We require the biaxial strain in the (001) plane that brings the elastic constant C11 of SnO2 (rutile) to 237 GPa (tolerance 1 GPa). Runs were made with Quantum ESPRESSO 7.5 at the PBEsol level. Only the settings -1.5, -1, -0.5 and 0 % are available for calculation.

Starting at 0 %, the value obtained is 231 GPa.

The first result, taken at the end of the range, falls short of the target. That leaves settings on one side only, and -0.5 % is tried next, giving 237 GPa.

The result is within tolerance of the target of 237 GPa, and the search closes here.